Screening crystals with the antifluorite structure by Fermi velocity

Suppose we need a Fermi velocity of 4.2 ×10⁵ m/s, within 0.3 ×10⁵ m/s, and have 13 crystals with the antifluorite structure to choose from. Using PBE in VASP, we calculate the Fermi velocity of one candidate after another. The table below lists the volume per atom of every candidate, taken from earlier calculations.

| candidate | volume per atom (Å³) |
|---|---|
| In2Au | 25.0 |
| Ga2Pt | 18.1 |
| Al2Pd | 17.5 |
| Cd2Pt | 22.5 |
| Al2Sn | 25.1 |
| V2Ni | 14.5 |
| Al2Au | 18.5 |
| Be2Sn | 16.4 |
| Zn2Pt | 17.8 |
| Ni2Si | 12.5 |
| Co2Si | 12.2 |
| Al2Cu | 16.1 |
| Hg2Pt | 23.2 |

In earlier results for crystals with the antifluorite structure, the Fermi velocity mostly rises with the volume per atom, so a larger volume per atom points to a higher Fermi velocity. This guides our choice.

Starting with Cd2Pt, we get a Fermi velocity of 10.5 ×10⁵ m/s.

That is too high, so the next crystal should have a smaller volume per atom: Ni2Si, with 12.5 Å³. It gives 4.3 ×10⁵ m/s.

That matches 4.2 ×10⁵ m/s closely enough, and we have found our crystal.